What biaxial strain in the (010) plane puts the strain normal to the plane of Zn3CdTe2S2 (Cmm2) at 1.548 %? Within 0.200 % is good enough. We try settings one by one with r2SCAN in VASP 6.6.1. The choices are -2, -1, +1 and +2 %. Those are the only settings we can run.

We start at +2 %. That gives −1.404 %. The last value was too low. We know a crystal that is stretched in a plane usually gets thinner across it. That tells us the side to search. +1 % is next, and it gives −0.708 %. The straight line through the last two results reaches the target near −2.2 %. So next is −2 %, the closest we have. That gives 1.653 %. That is inside the tolerance. We end the search after three runs.